Question: at which number of layers does the electron affinity of HfS2 (CdI2 type) reach 4.76 eV, within 0.01 eV? Answered by calculations with HSE06@PBE in GPAW 26.7.0. The crystal structures were relaxed beforehand with PBE+D3(BJ). Only the settings 1, 2, 3 and 5 layers are available for calculation.

The first run is at 5 layers and gives 4.88 eV. Since the first run already sat at an end of the range and came out too high, every remaining candidate lies on one side of it. Next: 3 layers. Result: 4.86 eV. Right direction, too short. Next run at 2 layers: 4.83 eV. Since the last step did not go far enough, the next run is further on, at 1 layer. Result: 4.76 eV. This is close enough to the target, and the search ends here after four runs.